Question: which of 10 crystals that contain titanium has a maximum zone-centre phonon frequency without LO shift of 863.54 cm⁻¹, within 30.00 cm⁻¹? The maximum zone-centre phonon frequency without LO shift is calculated with MACE-MPA-0 in MACE, one candidate at a time.

Below is the volume per atom for each candidate, taken from earlier calculations.

```
candidate           volume per atom (Å³)
TiAlCoAg (P4mm)                     14.6
LaTi2AuO6 (P4/mmm)                  12.0
MgTiNi2Bi2 (R3m)                    19.7
LaTiPb (P6_3/mmc)                   25.8
TiSi2SnO8 (Immm)                     9.7
HfTiC2 (P4/nmm)                     11.6
TiTeH2O6 (R-3)                       8.9
TiTa2Si4Ge2 (C2)                    14.8
TiCo4Ge (P-6m2)                     11.9
TiCo2Mo (Cmmm)                      13.1
```

In crystals that contain titanium, the maximum zone-centre phonon frequency without LO shift is mostly lower where the volume per atom is larger. Earlier results show this, and we use it to choose.

Start with TiTeH2O6. Result: 1255.16 cm⁻¹.

Too high. Next comes a crystal with a larger volume per atom, TiAlCoAg (14.6 Å³). Result: 291.04 cm⁻¹.

By a linear estimate the target lies at a volume per atom near 11.2 Å³. Among those left, HfTiC2 is closest (11.6 Å³). Its result: 647.90 cm⁻¹.

A straight line through the last two results puts the target at a volume per atom of about 9.8 Å³. Of the candidates left, TiSi2SnO8 comes nearest, at 9.7 Å³. It gives 842.89 cm⁻¹.

This crystal matches the target 863.54 cm⁻¹. The search stops after four runs.